### The density of crystals of three elements: a search for a set value

The task is to find a crystal with a density of 6.93 g/cm³, within 0.20 g/cm³. There are 13 crystals of three elements to choose from. We calculate them one by one with PBE in the unnamed plane-wave code.

The table gives the known mean atomic mass of each candidate.

```
candidate,structure,mean atomic mass (u)
Mg3GeN,P6/mmm,31.9
MgGe2N3,P3m1,35.3
LiSi3N2,P-6m2,19.9
ScAl7N8,P3m1,21.6
CaYI3,P6_3/mmc,101.9
ZrNb2N4,C2/m,47.6
CoSbH4,P4/mmm,30.8
Tl2SnH4,P-6m2,75.9
Sr2Hf2W,P3m1,143.2
CsBe2Se4,P6/mmm,66.7
BaAg2As2,I4/mmm,100.6
KZnF3,cubic perovskite,32.3
Ga2AsP,P3m1,61.3
```

Among crystals of three elements, a higher mean atomic mass mostly goes with a higher density. Earlier results show this. It guides our choice.

First we calculate KZnF3. Its density is 3.81 g/cm³.

This lies below the target. So we move to a higher mean atomic mass. BaAg2As2 has 100.6 u and gives 6.97 g/cm³.

It is within the tolerance, so the search ends with this crystal.